**Determining the biaxial strain in the (001) plane needed for a given band gap of Si5GeN8 (Pm)**

The task is to find the biaxial strain in the (001) plane at which Si5GeN8 (Pm) has a band gap of 3.5 eV, allowing a deviation of 0.1 eV. To do so, we perform calculations with MS2 in VASP. All structures had been relaxed beforehand, using PBE. It should be kept in mind that runs are possible at 0, +1.5, +3 and +4.5 % and at no other settings.

At 0 %, the calculated value is 4.3 eV. Since the first run sat at the edge of the available settings and its value was too high, the remaining settings all lie on one side. Of these, +1.5 % is tried next and gives 4.1 eV. We are still short of the target, although the direction is right. We therefore proceed to +3 % and find 3.8 eV. A straight line through the last two results reaches the target at about +4.5 %. The nearest available setting is +4.5 %, which gives 3.5 eV. The result meets the target of 3.5 eV within the tolerance, and no further runs are needed.